We look for the biaxial strain in the (001) plane that brings the strain normal to the plane of NaLiH2 (P4/mmm) to -0.743 % (tolerance 0.070 %), using PBE+D3(BJ) in VASP. Runs are possible only at -2, -1, +1 and +2 %.

Starting at -1 %, the calculation returns 0.359 %.

With the value too high, the search turns to +2 %, because a crystal that is stretched in a plane usually gets thinner across it. The run gives -0.709 %. The result is close enough to the target of -0.743 %. The search stops here.